### Tuning the Fermi velocity of AlPd (CsCl type) through the pressure

The aim of this part of the work was to locate the pressure for which the Fermi velocity of AlPd (CsCl type) equals 10.49 ×10⁵ m/s within a tolerance of 0.01 ×10⁵ m/s. The calculations were carried out with r2SCAN in VASP 6.6.1. Since runs are possible only at 0, 5, 10 and 20 GPa, the answer is restricted to these values.

The search started from 20 GPa, which gives a value of 10.64 ×10⁵ m/s. With the first run at the edge of the range giving too high a value, the search could continue in one direction only, and the run at 5 GPa then gave 10.49 ×10⁵ m/s. This value lies within the tolerance, so the search was complete after two runs.